# The volume per atom of BaTe (rock salt) as a function of the pressure

In this section I look for the pressure that brings the volume per atom of BaTe (rock salt) to 39.46 Å³, within 0.10 Å³, with calculations done in UPET at the PET-OMAD-S+D3(BJ) level. Only the settings 0, 0.5, 1 and 2 GPa were available for the runs.

I started with a run at 0 GPa, which gives 39.98 Å³.

It is known that pressure lowers the volume per atom. As the current value was too high, this pointed towards 1 GPa, and that run returned 38.91 Å³.

According to a straight line through the last two points, the target lies at about 0.49 GPa. The nearest setting that can be used is 0.5 GPa, which gives 39.42 Å³.

This value is sufficiently close to the target, and so no further runs were needed.